At what thickness of a film with (110) faces does the ionisation energy of GaSb (zinc blende) reach 4.81 eV, to within 0.02 eV? We answer this with r2SCAN calculations in VASP. Calculations are available only at 4.4, 6.6, 8.8 and 11 Å, so the answer has to be one of these settings.

The search opens with a run at 4.4 Å, which gives 5.02 eV. The first run used a setting at the end of the available range, and its result was too high. Only settings on one side therefore remain, and the next to try is 8.8 Å, which gives 4.74 eV.

The target is bracketed by 4.4 Å and 8.8 Å, so we run at 6.6 Å next and find 4.80 eV. We have thus reached 4.81 eV within the tolerance, and the search finishes here.